Target: a longitudinal speed of sound of 5.06 km/s ± 0.07 km/s, among 11 crystals that contain iridium. Each longitudinal speed of sound is calculated individually with SevenNet-0 in SevenNet.

The mean nearest-neighbour distance of each candidate is known from earlier calculations:

| candidate | mean nearest-neighbour distance (Å) |
|---|---|
| Mn3FeIr12 (Im-3m) | 2.68 |
| Ni3IrSi4 (Pm) | 2.33 |
| Co3IrSi3Ge (R3) | 2.34 |
| PtIrGe2 (Pmn2_1) | 2.51 |
| NiIrSi2 (Pmm2) | 2.38 |
| TaAlCoIr (P4mm) | 2.54 |
| Al8NiCuIr2 (C222) | 2.54 |
| Al5CoCuIrRu2 (Pm) | 2.53 |
| CuIr (P-3m1) | 2.61 |
| PtIrSiGe (Pm) | 2.46 |
| KInIr (half-Heusler) | 2.95 |

Among crystals that contain iridium, a larger mean nearest-neighbour distance has mostly gone with a lower longitudinal speed of sound in earlier results. The search uses this to pick candidates.

1. The first candidate is Al5CoCuIrRu2, with a longitudinal speed of sound of 5.45 km/s.
2. Too high. The next candidate, CuIr, has a larger mean nearest-neighbour distance of 2.61 Å and gives 4.38 km/s.
3. Below the target, so the search turns to a smaller mean nearest-neighbour distance. TaAlCoIr, at 2.54 Å, yields 5.02 km/s.

This is the crystal the search was looking for.